Among 12 cadmium-doped crystals, we searched for one with a substitution energy of 3.562 eV, within 0.200 eV, calculating one candidate at a time with Quantum ESPRESSO 7.5 at the PBE level.

The change in volume per atom of each candidate is known from earlier calculations and is listed in the following table.

```
candidate    crystal structure                      defect  change in volume (%)
GaInP2                    P3m1  Cd-doped, cell of 36 atoms                -0.331
InCuO2                P6_3/mmc  Cd-doped, cell of 32 atoms                 0.787
GaInBi2O6                   R3  Cd-doped, cell of 30 atoms                -2.053
AlNi                      R-3m  Cd-doped, cell of 32 atoms                 1.522
In                         bcc  Cd-doped, cell of 32 atoms                -0.464
BaHg                 CsCl type  Cd-doped, cell of 32 atoms                 0.182
AlGa2InO6                   R3  Cd-doped, cell of 40 atoms                 0.475
Li2TaNbO6                   R3  Cd-doped, cell of 40 atoms                 2.974
InCu4Au3Sn4               P4mm  Cd-doped, cell of 24 atoms                 1.370
AuSn                 NiAs type  Cd-doped, cell of 32 atoms                -0.544
LiNbO3                     R-3  Cd-doped, cell of 40 atoms                 2.625
YAl3N4                    C2/m  Cd-doped, cell of 32 atoms                 2.558
```

Among cadmium-doped crystals, a larger change in volume per atom has mostly gone with a higher substitution energy in earlier results, and the choice of candidates is guided by this.

Calculated first, Cd-doped InCu4Au3Sn4 has a substitution energy of 0.395 eV.

As the result is too low, Cd-doped Li2TaNbO6 was taken next because of its larger change in volume per atom, 2.974 %, and it gives 3.902 eV.

On a linear estimate from the two most recent results, the target corresponds to a change in volume per atom near 2.818 %. The closest remaining candidate is Cd-doped LiNbO3, at 2.625 %. Its result is 3.651 eV.

This crystal is therefore the one that was looked for, and the search ends after three runs.